Among 10 crystals that contain cadmium, a crystal with a Debye temperature of 220.1 K is sought, within a tolerance of 7.0 K. Each candidate is calculated in turn, with PBE in CP2K 2026.2.

Earlier calculations provide the mean nearest-neighbour distance for every candidate, as given in the following table.

```
candidate         mean nearest-neighbour distance (Å)
CdSe (rock salt)                                2.883
Cd3Te2Se (P3m1)                                 2.780
CdAs2O6 (P-31m)                                 1.934
CdPtS2 (P4/mmm)                                 2.628
ZnCd2Se3 (P3m1)                                 2.594
CdHg2Te3 (P3m1)                                 2.886
ZnCdTe2 (R3m)                                   2.732
CdPbTeSe (R3m)                                  3.020
CdO (rock salt)                                 2.395
CdSe (wurtzite)                                 2.690
```

Previous results for crystals that contain cadmium point to an opposing tendency, namely that a larger mean nearest-neighbour distance mostly accompanies a lower Debye temperature. This informs the choice. The first calculation, for CdPtS2, yielded 265.9 K. As the value is too high, the search moved to a larger mean nearest-neighbour distance, choosing Cd3Te2Se (2.780 Å). The calculation gave 162.2 K. The straight line through the two latest results met the target at a mean nearest-neighbour distance of about 2.695 Å, and CdSe (wurtzite), at 2.690 Å, was the nearest candidate left. It gave 179.7 K. After three runs, no crystal meeting the condition has been found. The results and the search rule together place the mean nearest-neighbour distance of the wanted crystal between 2.628 Å and 2.690 Å, a range that no remaining candidate occupies. Nearest to the target of 220.1 K was CdSe (wurtzite), with 179.7 K.